We're searching for the pressure that gives CuI (zinc blende) a lattice parameter a of 5.874 Å, plus or minus 0.003 Å, by running LDA in VASP 6.6.1 at several settings. The set of possible runs is limited to 0, 0.5, 1 and 2 GPa.

So first we try 1 GPa. That gives 5.840 Å. The value so far is too low. We know that pressure usually shortens the lattice parameters, so the next setting should lie on the side that corrects this. That points to 0 GPa, which gives 5.873 Å. This result is within the tolerance, which ends the search.